## Tuning the bulk modulus of GaAs (zinc blende) by pressure

Using VASP with PBEsol, runs at several values of the pressure are made until the bulk modulus of GaAs (zinc blende) is within 1.00 GPa of 87.15 GPa. Runs are available only at the following settings: 0, 2, 4 and 6 GPa.

Starting at 0 GPa, the calculation gives 69.68 GPa. The search started at one end of the range of settings. That first value was too low, so the search has to head the other way. Trying 2 GPa gives 78.76 GPa. From a straight line through the two latest results, the target should be reached at roughly 3.8 GPa. At 4 GPa, the nearest setting available, the result is 86.81 GPa. The result lies within the tolerance, and the search is finished.